# A search for a wanted density of states near the Fermi level among films with (100) faces that contain nitrogen

This search covers 10 films with (100) faces that contain nitrogen. The target density of states near the Fermi level is 0.820 states/eV per atom, with a tolerance of 0.010 states/eV per atom. One candidate at a time is calculated with PBE, using the unnamed code. The following table lists the mean nearest-neighbour distance of the candidates. Each value is taken from earlier calculations.

```
candidate      crystal structure    film  mean nearest-neighbour distance (Å)
ZrHf3N4(100)                Imm2   4.8 Å                                 2.11
Hf5C2N3(100)                R-3m  11.2 Å                                 2.18
Ti2N(100)                 rutile  14.9 Å                                 2.06
ZrHfCN(100)               Pmn2_1   4.8 Å                                 2.11
TiNb3N4(100)                Imm2   7.4 Å                                 2.11
Ti2Mo2CN(100)              I-4m2   8.5 Å                                 2.02
WMoN2(100)                  Imm2   4.3 Å                                 2.09
Nb2CN(100)                  Imm2   9.0 Å                                 2.15
Hf3Ti2N5(100)               C2/m   9.1 Å                                 2.09
VRuN(100)                  I-4m2   6.1 Å                                 2.02
```

Earlier results for films with (100) faces that contain nitrogen help here. In them, mean nearest-neighbour distance and density of states near the Fermi level mostly move in opposite directions. The choice of candidate follows from this.

The first candidate is VRuN(100). Its density of states near the Fermi level comes out at 0.900 states/eV per atom. This result is too high. A crystal with a larger mean nearest-neighbour distance is tried next. That is Ti2N(100), with a mean nearest-neighbour distance of 2.06 Å. It gives 0.826 states/eV per atom. This is within the tolerance of the target. This crystal is the one we were looking for.